Worked example: the biaxial strain in the (001) plane at which Na2Mg2CS (P4mm) reaches a given volume per atom

Worked exercise: using PBEsol in VASP 6.6.1, determine the biaxial strain in the (001) plane for which the volume per atom of Na2Mg2CS (P4mm) equals 17.763 Å³ to within 0.040 Å³. It should be borne in mind that the computations are limited to -1.5, -0.75, 0, +0.75 and +1.5 %.

We begin at 0 % and obtain 17.967 Å³. Our value is too high at this stage. Since stretching a crystal usually gives it more volume, the next setting to try is -1.5 %, and it gives 17.600 Å³. A straight line through the last two runs reaches the target at about -0.83 %. The nearest available setting is -0.75 %, which gives 17.785 Å³. We are within the tolerance, so the search is complete.